# Setting the change in volume per atom of SrS (rock salt) through the pressure

For SrS (rock salt), a change in volume per atom of -12.4 % is wanted, within 0.5 %. The pressure that gives it is found from CHGNet 0.3.0 calculations in the chgnet package. Available settings: 2, 4, 6 and 8 GPa. No other settings can be run.

The first run is made at 2 GPa. It gives -4.3 %. Too high a value was returned by the first run. That run had been made at an extreme setting. For this reason the remaining candidates all lie on one side, and 4 GPa is taken next. The result is -7.7 %.

A straight line through the last two results points to about 6.8 GPa. The closest available setting, 6 GPa, gives -10.9 %. The last change helped, but not enough. So the search goes further, to 8 GPa. There, -13.3 % is found. No setting meets the tolerance. The target of -12.4 % lies between the results of 6 GPa and 8 GPa, which are neighbours among the available settings. Neither result is close enough. The nearest is obtained with 8 GPa, at -13.3 %. A straight line between the two results reaches the target at about 7.2 GPa.

A summary of every run is given in the following table, in the order of calculation.

| pressure (GPa) | change in volume (%) |
|---|---|
| 2 | -4.3 |
| 4 | -7.7 |
| 6 | -10.9 |
| 8 | -13.3 |